**Searching over the pressure to reach a target density for Fe2Ni (I4/mmm)**

The task was to find the pressure that brought the density of Fe2Ni (I4/mmm) to 8.392 g/cm³, within 0.010 g/cm³. Each run was a PBE calculation done in GPAW 26.7.0. We restricted ourselves to 0, 1.5, 3 and 4.5 GPa, because no calculations could be carried out at any other setting.

We began with a run at 1.5 GPa, which gave 8.248 g/cm³. We were too low at this stage. Since pressure raises the density, we moved to 3 GPa, on the side that should correct this. That run gave 8.319 g/cm³. Using a linear estimate from the last two runs, we expected the target at about 4.5 GPa. The run at 4.5 GPa, the nearest available setting, gave 8.389 g/cm³. That was close enough, and the search ended here.